This section searches for the biaxial strain in the (001) plane that gives AlP (zinc blende) a mean nearest-neighbour distance of 2.3779 Å, with a tolerance of 0.0008 Å. All runs use r2SCAN, as implemented in VASP 6.6.1. The available settings are limited to -1, -0.5, 0, +0.5 and +1 %.

We start at 0 %, which gives 2.3696 Å. Given that stretching a crystal usually moves its atoms apart and that the present value is too low, the next run uses +1 %. Its result is 2.3777 Å. The result lies within the tolerance, so the search stops here.